Target: a maximum zone-centre phonon frequency without LO shift of 605 cm⁻¹, within 40 cm⁻¹. Candidates: 14 crystals that contain lanthanum. Method: MACE-MPA-0 in MACE, one crystal per run. From earlier calculations, the mean nearest-neighbour distance of each candidate is already known:

\begin{tabular}{lr}
\hline
candidate & mean nearest-neighbour distance (Å) \\
\hline
LaLuO3 (Pnma) & 2.24 \\
LaLuBiAs (R3m) & 3.02 \\
NaLaSO (P4/nmm) & 2.56 \\
LaMg2SbO6 (R-3) & 2.07 \\
LaNbPb2O6 (Amm2) & 2.10 \\
KLaC2O6 (C2/m) & 1.57 \\
LaLuO3 (P2\_1/m) & 2.25 \\
LaScIn2O6 (R32) & 2.12 \\
NaLaHf2Se6 (Amm2) & 2.68 \\
LaScAl2O6 (P4/nbm) & 1.97 \\
LaBO3 (P2\_1/m) & 1.59 \\
LaRu3As2 (P6/mmm) & 2.63 \\
LaAlGa2O6 (R3) & 1.99 \\
La2ScBiO6 (Fm-3m) & 2.25 \\
\hline
\end{tabular}

For crystals that contain lanthanum, previous results indicate that the maximum zone-centre phonon frequency without LO shift mostly falls as the mean nearest-neighbour distance rises: a larger mean nearest-neighbour distance tends to mean a lower maximum zone-centre phonon frequency without LO shift. The choice of candidate follows this trend.

Run 1: LaScAl2O6, giving 873 cm⁻¹. To bring the value down toward the target, we try a larger mean nearest-neighbour distance. LaLuO3 (P2_1/m), at 2.25 Å, gives 529 cm⁻¹. According to a straight line through the two most recent results, the target corresponds to a mean nearest-neighbour distance of about 2.19 Å. The candidate closest to this value is LaLuO3 (Pnma), with 2.24 Å, and it produces 602 cm⁻¹. That meets the requirement, and this crystal is the one the search was after. The search took three runs.